The aim of this search is to identify, among 13 crystals of space group I4/mmm, one whose density of states near the Fermi level equals 0.513 states/eV per atom to within 0.020 states/eV per atom. Each candidate was calculated individually with SIESTA 5.4.2 at the vdW-DF-cx level. Structural relaxation had been carried out with PBEsol before the present calculations.

Known values of mean atomic mass for the candidates are collected in the table below.

```
candidate  mean atomic mass (u)
Nb4CrN5                    49.4
LaC2                       54.3
Al3Ag                      47.2
TiTa2N3                    75.3
LaSi2                      65.0
Cr2Tl                     102.8
Sr2CrO4                    41.6
LaGe2                      94.7
Sr2IrO4                    61.6
TiAl3                      32.2
VPt3                      159.0
Sr2RhO4                    48.9
LaRu2P2                    80.6
```

Previous results for crystals of space group I4/mmm show a general tendency for the density of states near the Fermi level to be higher when the mean atomic mass is higher, and candidates were chosen with this in mind. The first calculation, for Nb4CrN5, yields a density of states near the Fermi level of 0.449 states/eV per atom. The result is under the target, so we moved to Sr2IrO4, a crystal with a higher mean atomic mass (61.6 u). Its value is 0.518 states/eV per atom. This crystal is therefore the one sought, and the search ends here.